At which share of S replaced by Se does SnS2 (I-42d) have a lattice parameter b of 8.105 Å, within 0.006 Å? This is determined with PBEsol calculations in VASP 6.6.1. Calculations can be set up at 0, 25, 62.5, 87.5 and 100 % and at no other settings.

A first calculation at 25 % yields 8.176 Å. The value is above target. To find the direction, the next run is at 87.5 %: 8.229 Å. Wrong direction. A run at 0 %, on the other side, gives 8.109 Å. This is close enough to 8.105 Å. The search is complete.

The table gives every run from the preceding steps, ordered as they were performed.

```
share replaced (%)	b (Å)
25	8.176
87.5	8.229
0	8.109
```